Among 11 crystals of three elements, I looked for one with a density of 6.63 g/cm³, within 0.20 g/cm³. I calculated the density with LDA in VASP 6.6.1, one candidate at a time. I already had the mean atomic mass of each candidate. The list follows.

| candidate | structure | mean atomic mass (u) |
|---|---|---|
| Hf2Al3Rh | R-3m | 90.1 |
| MgCuO2 | P-6m2 | 30.0 |
| Ga4InP5 | R3m | 54.9 |
| TiCo2Si2 | I4/mmm | 44.4 |
| WSeS | R3m | 98.3 |
| LaCuSi | P6_3/mmc | 76.8 |
| CdNiO2 | P3m1 | 50.8 |
| Al4GaSb5 | Imm2 | 78.6 |
| Al2Co2Ni | P3m1 | 46.1 |
| Pd3PtGe4 | Pm | 100.6 |
| ZnInGe | half-Heusler | 84.3 |

Earlier results show that, among crystals of three elements, a higher mean atomic mass mostly goes with a higher density. This guided which candidate I tried next.

1. I started with MgCuO2, whose density came out as 4.77 g/cm³.
2. That is too low, so I moved to a crystal with a higher mean atomic mass: CdNiO2, at 50.8 u. It gave 6.60 g/cm³.

This crystal is the one I was looking for, so the search ends here.